# Screening crystals with the zinc-blende structure for a target lattice parameter a

I want to find which of the 11 crystals with the zinc-blende structure reaches a lattice parameter a of 4.91 Å, within 0.07 Å. To answer this I calculate one candidate at a time with revPBE+D4 in the unnamed plane-wave code.

The table below gives the known mean atomic mass of each candidate.

| candidate | mean atomic mass (u) |
|---|---|
| MnS | 43 |
| BN | 12 |
| SnS | 75 |
| HgSe | 140 |
| BP | 21 |
| HgS | 116 |
| CuI | 95 |
| GaP | 50 |
| ZnS | 49 |
| BAs | 43 |
| GaN | 42 |

For crystals with the zinc-blende structure, earlier results link a higher mean atomic mass to a larger lattice parameter a in most cases. That guided which candidate I took. The first calculation, for ZnS, gives a lattice parameter a of 5.36 Å. Since the result is above the target, I picked a crystal with a lower mean atomic mass: BP, at 21 u. It gives 4.47 Å. Linear estimate from the last two results: a mean atomic mass of about 35 u. Nearest remaining candidate: GaN, with 42 u. Result: 4.48 Å. Since the result is below the target, I picked a crystal with a higher mean atomic mass: MnS, at 43 u. It gives 4.90 Å. The answer is MnS, at 4.90 Å, found in four runs.